Among 10 crystals of space group C2/m that contain oxygen, one with a shear modulus of 27.5 GPa within 4.0 GPa is the goal. We compute the shear modulus candidate by candidate with MACE-MPA-0 in MACE. For each candidate, earlier calculations already provide the formation energy. The following table summarises these values.

\begin{tabular}{lr}
\hline
candidate & formation energy (eV/atom) \\
\hline
LaNbSn2O6 & -2.34 \\
Hf4TiO10 & -3.50 \\
Sr2HfSnO6 & -2.98 \\
Hf4SnO10 & -3.24 \\
Sr4TiSnO8 & -2.86 \\
TlCu7O4 & -0.51 \\
Ca2HfRuO6 & -2.73 \\
Mg9ZnCd2O12 & -2.40 \\
Sb4PClO4 & -0.99 \\
In4PIO4 & -1.08 \\
\hline
\end{tabular}

Among crystals of space group C2/m that contain oxygen, a higher formation energy mostly goes with a lower shear modulus, as earlier results show. The search uses this to pick candidates. The search starts with Sr4TiSnO8, whose shear modulus comes out at 60.1 GPa. That is too high, so the next candidate has a higher formation energy: LaNbSn2O6, at -2.34 eV/atom. It gives 37.6 GPa. The value lies above the target, and In4PIO4, with a higher formation energy of -1.08 eV/atom, comes next. The calculation yields 21.6 GPa. The search finds no crystal that meets the target. Its rule and the data collected so far limit the formation energy of the wanted crystal to the range from -2.34 eV/atom to -1.08 eV/atom, but the list of untried candidates contains none in that range. In4PIO4 gives the nearest value, 21.6 GPa.